**Adjusting pressure to reach a chosen mean nearest-neighbour distance in ScAlGaInAs4 (Pm)**

This search varies the pressure for ScAlGaInAs4 (Pm). The target mean nearest-neighbour distance is 2.4796 Å, within 0.0010 Å. Each run is a calculation with PBEsol in VASP 6.6.1. The choice of setting is limited to 0, 0.5, 1 and 2 GPa.

The search starts at 0.5 GPa. The result is 2.4992 Å. The value is too high. We know that pressure usually brings the atoms closer together. So we move to 1 GPa. The result is 2.4926 Å. Drawing a straight line through the last two results points to about 1.98 GPa. The next run is at 2 GPa, the nearest possible. It gives 2.4802 Å. This is within the tolerance. The search ends.